At which biaxial strain in the (0001) plane does the density of Sc2GaN3 (P-3m1) reach 5.166 g/cm³, within 0.009 g/cm³? PBE calculations in VASP 6.6.1 answer this. The answer is limited to the computed settings, which are -2.25, -1.5, -0.75 and 0 %.

First run: 0 %, giving 5.100 g/cm³. The value so far is too low. Since stretching a crystal usually lowers its density, the next run uses -1.5 %, which gives 5.222 g/cm³.

By linear estimate from the last two runs, the target lies near -0.81 %. The run at -0.75 %, the closest setting available, gives 5.160 g/cm³. This is within the tolerance of the target, and the search ends after three runs.